# Setting the band gap of HgSe (P3_221) by varying the biaxial strain in the (11-20) plane

For HgSe (P3_221), the biaxial strain in the (11-20) plane giving a band gap of 1.099 eV (within 0.009 eV) is determined by a series of r2SCAN+D3(BJ) runs in VASP 6.6.1. Calculations are available for -1.5, 0, +1.5 and +3 % only.

At 0 %, the first run yields 1.043 eV.

The value falls short of the target, but the direction of change cannot be told from a single run. A further run at +3 % gives 1.151 eV.

The target is estimated at about +1.6 % by a straight line through the last two points. A run at +1.5 %, the nearest available setting, gives 1.097 eV.

This result lies within the tolerance, so no further runs are made.